Adjusting the pressure to set the density of Li2WSnO6 (P4/m)

The task here is to find the pressure at which the density of Li2WSnO6 (P4/m) comes to 6.44 g/cm³, within 0.02 g/cm³. We answer it by calculation with PBEsol in Quantum ESPRESSO. Only a discrete set of settings can be examined here, namely 0, 2.5, 5 and 10 GPa.

At 0 GPa, the starting point, the result is 6.07 g/cm³.

The value so far is too low. Since pressure raises the density, the next setting lies on the side that corrects this, and it is 2.5 GPa. It gives 6.17 g/cm³.

The last two runs, joined by a straight line, point to roughly 9.3 GPa. At 10 GPa, the nearest available setting, the result is 6.44 g/cm³.

That is within the tolerance, and the search stops here.